## Dependence of the Fermi velocity of TaWAs2 (Pmm2) on strain along [001] under uniaxial stress

Using PBEsol in Elk 10.4.9, we search for the strain along [001] under uniaxial stress at which TaWAs2 (Pmm2) has a Fermi velocity of 4.484 ×10⁵ m/s, to within 0.009 ×10⁵ m/s. Calculations are available only at -1.5, -1, -0.5 and 0 %.

We begin at -1 %, which gives 4.535 ×10⁵ m/s. A single run leaves the direction open, and the value is above the target. We therefore calculate at 0 % as well and obtain 4.419 ×10⁵ m/s.

A straight line through the last two runs reaches the target at about -0.56 %. The nearest available setting, -0.5 %, gives 4.478 ×10⁵ m/s. The result meets the target of 4.484 ×10⁵ m/s within the tolerance, ending the search after three runs.